Finding the share of Se replaced by S that gives CdSe (wurtzite) a desired lattice parameter b

This section seeks the share of Se replaced by S at which CdSe (wurtzite) attains a lattice parameter b of 7.21 Å, to within 0.01 Å, using Stillinger-Weber as implemented in LAMMPS. Calculations are available only at 0, 25, 50, 75 and 100 %, so the answer can be given only in terms of these settings.

The first setting tried is 0 %, which gives 7.41 Å.

The opening run used a setting at the limit of the range, and its value turned out to be too high. This left only one side of the range open, so the search moved on to 25 %, where the value was 7.35 Å.

Drawing a straight line through the two most recent runs places the target at roughly 83 %, so the next run is made at the nearest available setting, 75 %, and gives 7.21 Å.

Since this agrees with the target of 7.21 Å within the tolerance, no further runs are needed.